# Which thickness of a hydrogen-capped film with (110) faces gives SiC (zinc blende) the ionisation energy we want

We want the thickness of a hydrogen-capped film with (110) faces at which SiC (zinc blende) has an ionisation energy of 5.16 eV, give or take 0.01 eV. I used PBEsol in VASP to find it. Any run would have to use one of 6.2, 9.2, 12.3 and 15.4 Å.

At 12.3 Å, the first result is 5.07 eV.

This is too low. I needed a second point to see the direction. At 6.2 Å I get 5.15 eV. This is close enough to 5.16 eV. The search ends after two runs.